How biaxial strain in the (100) plane controls the volume per atom of AlB3N4 (P-4m2)

At what biaxial strain in the (100) plane does the volume per atom of AlB3N4 (P-4m2) reach 6.736 Å³, within 0.010 Å³? Calculations with PBEsol in Quantum ESPRESSO answer this. We may pick from -2.25, -1.5, -0.75 and 0 %. No other setting can be run.

At -2.25 %, the first run gives 6.647 Å³.

We know that stretching a crystal usually gives it more volume. The current value is too low. This points to -0.75 % as the next setting. The result is 6.818 Å³.

The linear estimate from the last two runs is -1.47 %. Nearest to that is -1.5 %, which gives 6.732 Å³.

Close enough. The target of 6.736 Å³ is reached, and the search ends after three runs.